We ask at which biaxial strain in the (0001) plane the density of YFeO3 (P6_3/mmc) reaches 4.900 g/cm³, within 0.008 g/cm³, and answer this with calculations using r2SCAN in VASP 6.6.1. Runs are available at 0, +1.5, +3 and +4.5 % and at no other settings.

The search starts at +1.5 %, where the result is 5.005 g/cm³. The search now has a value that is too high. Because stretching a crystal usually lowers its density, it turns to +3 %, and this run produces 4.952 g/cm³. A linear estimate places the target at about +4.5 %. Taking the nearest available setting, +4.5 %, we obtain 4.904 g/cm³. With this result inside the tolerance, the search concludes.